Calculations with EAM in LAMMPS were performed for one candidate at a time, in order to identify among 11 crystals that contain palladium one whose longitudinal speed of sound is 4.651 km/s, within 0.020 km/s. Earlier calculations have provided the volume per atom for each candidate. These values are given below.

```
candidate     structure  volume per atom (Å³)
Fe2NiPd            P3m1                 12.51
Co3Pd        Cu3Au type                 12.27
PdPt3              Pmmm                 14.90
FeCoNiPd           Pmm2                 12.27
AuPd4              R-3m                 15.18
Co2PdPt            Cmmm                 12.95
NiPd             P4/nmm                 13.03
Fe2Ni5Pd4Pt          Pm                 12.72
Pd2Pt7            P-31m                 14.92
Fe2Pd3Pt3          P4mm                 13.88
NiPd2Pt2             Cm                 14.00
```

The selection was guided by earlier results for crystals that contain palladium, in which a larger volume per atom is mostly accompanied by a lower longitudinal speed of sound.

The calculation for Co3Pd, taken first, gave 5.134 km/s.

A crystal with a larger volume per atom was needed after this high value, and NiPd2Pt2, at 14.00 Å³, was calculated, giving 4.659 km/s.

With this, the sought crystal was found after two runs in total.